### Locating the share of Sb replaced by As at which AlGaIn2Sb4 (Cm) reaches the wanted density

Task for AlGaIn2Sb4 (Cm): tune the share of Sb replaced by As until the density hits 5.204 g/cm³, within 0.010 g/cm³. All runs use PBEsol in VASP. We can run the calculations only at 0, 25, 50, 75 and 100 %.

We start at 100 % and get 5.107 g/cm³. The value from the first run, at an end of the range, is too low. The search therefore continues on the remaining side with 75 %, and the result is 5.181 g/cm³. The last step goes the right way but not far enough. We move on to 25 % and get 5.288 g/cm³. We narrow in between 25 % and 75 % with a run at 50 %, which yields 5.243 g/cm³. The search ends here without a setting that fits. Results for 50 % and 75 % lie on either side of 5.204 g/cm³, and neither is close enough. Of the two, 75 % is closest, giving 5.181 g/cm³. Interpolating linearly between them gives about 66 %.